## Finding the biaxial strain in the (10-10) plane that gives TaVN2 (P-6m2) a chosen strain normal to the plane

The task is to find the biaxial strain in the (10-10) plane at which the strain normal to the plane of TaVN2 (P-6m2) reaches −0.92 %, within 0.09 %. We answer this with PET-MAD-S 1.6 calculations in UPET. Only the settings -2.4, -1.2, +1.2 and +2.4 % can be used for runs.

A first run at −2.4 % yields 0.91 %.
The next run uses +1.2 %. It was chosen because the value so far is too high and because a crystal that is stretched in a plane usually gets thinner across it. The result is −0.50 %.
Drawing a straight line through the last two results, we expect the target near +2.3 %. We run the closest available setting, +2.4 %, and get −0.97 %.
With that, the target is reached within the tolerance and the workflow stops.